Among 10 crystals of two elements, the search looks for one with a band gap of 2.81 eV, within 0.20 eV. Each candidate is calculated separately with PBEsol in FLEUR MaX-R8.1. These calculations start from structures relaxed with another method, HSE06.

Already known for every candidate is the mean atomic mass, listed here:

| candidate | mean atomic mass (u) |
|---|---|
| MgS (rock salt) | 28.18 |
| Li2O (Pnma) | 9.96 |
| In2O3 (R-3c) | 55.53 |
| WO3 (P6/mmm) | 57.96 |
| MgO (rock salt) | 20.15 |
| PbS2 (Fd-3m) | 90.44 |
| SrO (rock salt) | 51.81 |
| HfO2 (rutile) | 70.16 |
| TeO2 (P4_12_12) | 53.20 |
| GaN (rock salt) | 41.87 |

Among crystals of two elements, a higher mean atomic mass mostly goes with a smaller band gap, according to earlier results. This guides the choice of candidates.

The first candidate is MgO, with a band gap of 4.71 eV.

With the value too high, SrO follows, with a higher mean atomic mass of 51.81 u. It yields 3.21 eV.

The linear estimate from the last two results is a mean atomic mass of about 60.25 u. The closest remaining candidate is WO3, with 57.96 u. It gives 0.64 eV.

The last two results define a straight line that meets the target at a mean atomic mass of about 52.77 u. The nearest remaining candidate, TeO2 at 53.20 u, yields 2.99 eV.

This crystal is the one that was looked for, and the search ends after four runs.